Using PBEsol in VASP, we searched for the strain along [110] under uniaxial stress at which MgCu4Sn (F-43m) has a density of 7.832 g/cm³, within 0.008 g/cm³. Only -2, -1, 0, +1 and +2 % are available as settings for the runs.

We started at 0 %. This gives 7.794 g/cm³.

The current result is too low. Because stretching a crystal usually lowers its density, the search moved to −1 %, which gave 7.831 g/cm³. The target was 7.832 g/cm³, and this result is within the tolerance. The search ended after two runs.